I ran PBEsol in VASP to find the pressure at which Al3Cu2Ir (Fmm2) reaches a lattice parameter a of 4.5519 Å. The tolerance was 0.0020 Å. The runs are limited to 0, 1.5, 3 and 6 GPa.

I started at 0 GPa. That gives 4.5998 Å. The current value is too high. The relevant fact here is that pressure usually shortens the lattice parameters. Following it, the next setting is 1.5 GPa. That run gives 4.5870 Å.

A linear estimate through the last two runs points to about 5.6 GPa. 6 GPa is the nearest setting available, and it gives 4.5515 Å. This is close enough to 4.5519 Å. The search ends after three runs.